To find where the change in volume per atom of Sb (Pm-3m) comes to -1.54 %, within 0.08 %, we vary the pressure and calculate each setting with PET-OMat-S in UPET. Each candidate setting must come from this list: 0.5, 1, 1.5 and 2 GPa.

The search opens at 1.5 GPa with a result of -2.79 %.

We are below the target but cannot yet tell which way to move, so the next run uses 1 GPa and returns -2.27 %.

A linear estimate from the last two results points to about 0.30 GPa. We run the closest setting, 0.5 GPa, and get -1.58 %.

This result lies close enough to the target of -1.54 %, and the search ends after three runs.